## Which biaxial strain in the (0001) plane gives ZrTiPb2O6 (R3m) the band gap we want?

For ZrTiPb2O6 (R3m), which biaxial strain in the (0001) plane gives a band gap of 2.468 eV, within 0.006 eV? I find out by running PBEsol calculations in GPAW. Keep in mind that the calculations cover just -1.6, -0.8, 0, +0.8 and +1.6 %. Values in between were not computed.

At 0 %, the first result is 2.532 eV. Too high, but from one point I do not know which way to move. A second run at +1.6 % gives 2.587 eV. The linear estimate from the last two runs is about -1.86 %. I use -1.6 %, the nearest available setting, which gives 2.466 eV. Close enough: the search finishes here, after three runs in total.